At what biaxial strain in the (0001) plane does MgZn2O3 (P3m1) get a volume per atom of 12.18 Å³, within 0.02 Å³? Calculations with vdW-DF-cx in SIESTA 5.4.2 answer that. Settings other than -0.75, 0, +0.75 and +1.5 % could not be run, so only those values are covered.

A first run at -0.75 % yields 11.97 Å³. So far the result is too low, and stretching a crystal usually gives it more volume. That points to 0 %, and running it gave 12.08 Å³. A straight line through the last two runs reaches the target at about +0.68 %. The nearest available setting is +0.75 %, which gives 12.18 Å³. That is within tolerance of the target, so the search stops here.